The aim here is to find the share of Si replaced by Ge at which the volume per atom of Si (P6_3/mmc) reaches 19.49 Å³, within 0.10 Å³. The calculations use LDA in CP2K 2026.2. Only the settings 0, 12.5, 50, 87.5 and 100 % were available for the calculations.

The search begins at 100 %, with a result of 21.82 Å³. Our first run used the outermost setting there is, and the value it gave is too high. That leaves just one side to explore, so we move on to 50 %, which yields 20.57 Å³. A linear estimate from the last two runs puts the target near 7 %, so we run at 12.5 %, the closest setting available, and get 19.80 Å³. The last step went the right way but not far enough, so we go further, to 0 %. It gives 19.55 Å³. With this result inside the tolerance, we can stop the search.